This search goes through 11 crystals of space group Cm one at a time, calculating the maximum zone-centre phonon frequency without LO shift with SevenNet-0 in SevenNet, until one reaches 747.1 cm⁻¹ within 30.0 cm⁻¹. Earlier calculations give the following values of bulk modulus for the candidates.

| candidate | bulk modulus (GPa) |
|---|---|
| Mg2Zn3O5 | 122 |
| Nb3W3C2N4 | 213 |
| Hf2Ti3MoN6 | 259 |
| Y2SiGeO7 | 129 |
| CaMg2CdSe4 | 41 |
| Mg5Se2S3 | 50 |
| Ni3Sn2Bi2 | 84 |
| ZnIn4SnN6 | 120 |
| CaMg2CdTe4 | 35 |
| AlB5Sb6 | 98 |
| HfIn2GeO7 | 111 |

Earlier results for crystals of space group Cm show that those with a higher bulk modulus mostly have a higher maximum zone-centre phonon frequency without LO shift, which guides the choice here.

Starting with Y2SiGeO7: 984.1 cm⁻¹. That is too high, so a crystal with a lower bulk modulus is next: Mg5Se2S3, whose bulk modulus is 50 GPa. It gives 322.6 cm⁻¹. A straight line through the last two results puts the target at a bulk modulus of about 101 GPa. Of those left, AlB5Sb6 (98 GPa) is nearest, and it gives 525.5 cm⁻¹. That is too low, so a crystal with a higher bulk modulus is next: Mg2Zn3O5, whose bulk modulus is 122 GPa. It gives 553.0 cm⁻¹. Search closed without a match. On the results so far and the rule guiding the search, the crystal sought should have a bulk modulus between 122 GPa and 129 GPa, but none of the untried candidates falls in that range. The nearest result was that of Mg2Zn3O5, at 553.0 cm⁻¹.